The task is to find the strain along [110] under uniaxial stress at which the density of ScAl3N4 (Pm-3m) reaches 4.073 g/cm³, within 0.004 g/cm³. We answer this with PET-MAD-S 1.6 calculations in UPET 0.3.1. The settings we are able to run are 0, +1, +2 and +3 %, and no others.

At +3 %, our first calculation gives 4.047 g/cm³. A value that is too low has to be corrected, and because stretching a crystal usually lowers its density, the correction means going to +1 %. That run gives 4.103 g/cm³. From the last two runs, a linear estimate puts the target at roughly +2.1 %. We run at +2 %, as close as we can get, and obtain 4.075 g/cm³. That falls within the tolerance, so the search is finished.